### Screening films with (110) faces by electron affinity

Target: an electron affinity of 4.279 eV, within 0.090 eV. The candidates are 12 films with (110) faces. We run r2SCAN calculations in GPAW, one crystal after another. Earlier calculations give the band gap of each candidate. The table below lists them.

| candidate | crystal structure | film | band gap (eV) |
|---|---|---|---|
| Na2Se(110) | antifluorite | 9.7 Å | 2.6 |
| SrS(110) | rock salt | 8.5 Å | 2.7 |
| BP(110) | zinc blende | 19.2 Å | 0.6 |
| ZnSiP2(110) | I-42d | 3.8 Å | 1.8 |
| AgGaS2(110) | I-42d | 6.0 Å | 2.4 |
| AlAs(110) | zinc blende | 8.1 Å | 1.5 |
| MgSe(110) | zinc blende | 10.5 Å | 3.3 |
| Zn3SO2(110) | Cmc2_1 | 10.2 Å | 2.2 |
| GaP(110) | zinc blende | 11.7 Å | 1.5 |
| Ba2CaMoO6(110) | Fm-3m | 8.8 Å | 2.2 |
| AlSb(110) | zinc blende | 10.9 Å | 0.8 |
| HfSiO4(110) | I4_1/amd | 9.3 Å | 5.1 |

The choice is guided by earlier results for films with (110) faces. They show that a larger band gap mostly comes with a smaller electron affinity. The first candidate is AgGaS2(110). Its electron affinity comes out as 3.819 eV. The result is below the target. The next candidate should have a smaller band gap. We take ZnSiP2(110), whose band gap is 1.8 eV, and get 4.303 eV. This crystal meets the target of 4.279 eV within the tolerance. We stop here, after two runs.